This part of the report searches for the biaxial strain in the (100) plane that gives Fe6Co5Ni (Cmmm) a mean nearest-neighbour distance of 2.459 Å, within 0.001 Å, based on calculations with EAM in LAMMPS. Only the settings -1, 0, +1 and +2 % were available for the runs.

Starting at +2 %, the calculation returns 2.462 Å. Physics gives a clear hint here: stretching a crystal usually moves its atoms apart. With the value too high, the next setting to try was 0 %, and it produced 2.455 Å. According to a straight line through the last two points, the target lies at about +1.1 %. The nearest setting that can be used is +1 %, which gives 2.459 Å. That is within the tolerance, so this run concluded the search.